Finding the biaxial strain in the (0001) plane that gives TiCd2SnO6 (R3) a chosen band gap

Runs with PBE in CP2K are used to find the biaxial strain in the (0001) plane that brings the band gap of TiCd2SnO6 (R3) to 2.06 eV, within 0.01 eV. The structures were relaxed beforehand with PBEsol. The choice is limited to -2, -1, 0, +1 and +2 %, since runs are possible only there.

The first result, at 0 %, is 2.21 eV.

The value is too high. With one run the direction is unknown, so a second is made at +1 %, giving 2.14 eV.

A linear estimate from the last two runs puts the target near +2.1 %. The closest available setting is +2 %, which gives 2.06 eV.

That is close enough to 2.06 eV. The search needed three runs in all.

All runs described above are collected here in order.

| strain (%) | band gap (eV) |
|---|---|
| 0 | 2.21 |
| 1 | 2.14 |
| 2 | 2.06 |